**Finding the biaxial strain in the (100) plane that gives In2SiGeO7 (Cm) the density we want**

The question here is simple: which biaxial strain in the (100) plane gives In2SiGeO7 (Cm) a density of 5.44 g/cm³, to within 0.01 g/cm³? We answer it step by step with PBEsol calculations in VASP 6.6.1. Each calculation has to use one of the settings listed here: -1.6, -0.8, 0, +0.8 and +1.6 %.

The first run, at 0 %, gives 5.35 g/cm³.

At the moment the value is too low. It helps to recall that stretching a crystal usually lowers its density. Following this, we choose -1.6 %, and the result is 5.44 g/cm³.

This is within the tolerance, so the search ends here.